# A target lattice thermal conductivity at 300 K among crystals of two elements

Among 13 crystals of two elements, one with a lattice thermal conductivity at 300 K of 111 W/(m K) is sought, within 10 W/(m K). The candidates are calculated one by one with PET-OMat-S+D3(BJ) in UPET. Previously calculated values of the transverse speed of sound are shown below. Each row is one candidate.

```
candidate,transverse speed of sound (km/s)
AlSb (zinc blende),2.6
BaS (rock salt),2.4
HgS (zinc blende),1.5
AlN (NiAs type),6.8
MgO (rock salt),6.0
BaSe3 (Cmcm),1.3
ZnO (wurtzite),2.8
BN (zinc blende),10.2
InP (zinc blende),2.5
AlN (zinc blende),6.2
GaP (zinc blende),3.5
CdS (wurtzite),1.8
InN (wurtzite),2.9
```

The choice of candidate relies on earlier results for crystals of two elements. In those results, the lattice thermal conductivity at 300 K is mostly higher where the transverse speed of sound is higher.

First, BaS is calculated. It gives 7 W/(m K).

The value is too low. The next crystal, GaP, has a higher transverse speed of sound of 3.5 km/s. The result is 111 W/(m K).

This crystal meets the target. No further candidates were checked.